At which strain along [0001] under uniaxial stress does the transverse strain of ZrTiGe2O6 (R3m) come to -0.22 %, within 0.04 %? Calculations with PBE in VASP answer the question. For this question, the data set offers runs at -2.4, -1.2, +1.2 and +2.4 % and nowhere else.

The first run, at -1.2 %, gives 0.22 %. So far the result is too high. Because a crystal that is stretched in one direction usually shrinks across it, the next run uses +2.4 % and obtains -0.41 %. A straight line through the last two runs reaches the target at about +1.3 %. The nearest available setting is +1.2 %, which gives -0.21 %. That matches the target of -0.22 % within the tolerance, and the search ends after three runs.